In this exercise we look for the biaxial strain in the (010) plane at which Ga2O3 (C2/m) has a density of 5.63 g/cm³, within 0.02 g/cm³. The calculations are done with PET-OMAD-S in UPET 0.3.1. In this exercise the calculations can be carried out only at the settings -1.5, 0, +1.5 and +3 %, so the answer must be chosen from among these values.

A first calculation at -1.5 % yields 6.01 g/cm³. So far the value is too high. Since stretching a crystal usually lowers its density, the next setting should lie on the side that corrects this, and we therefore try +1.5 %, which gives 5.76 g/cm³. If the last two results are joined by a straight line, the target falls at about +3.1 %. We calculate at +3 %, the available setting nearest to it, and get 5.63 g/cm³. This falls within the tolerance, and with it the search ends after three runs in all.